# Finding the strain along [100] under uniaxial stress at which AlInAs2 (P-4m2) reaches a target mean nearest-neighbour distance

The question addressed here is which strain along [100] under uniaxial stress brings the mean nearest-neighbour distance of AlInAs2 (P-4m2) to 2.5036 Å, to within 0.0006 Å, and it is answered by a series of PBEsol calculations with VASP. The setup permits computations at -1.6, -0.8, 0, +0.8 and +1.6 %, and no further settings are included in the series.

At 0 %, the starting point of the search, the result is 2.5122 Å. As the current result is too high and stretching a crystal usually moves its atoms apart, the search continues on the side this indicates, with -1.6 %. That run gives 2.5037 Å. This lies within the tolerance around the target of 2.5036 Å, so the search ends here after two runs.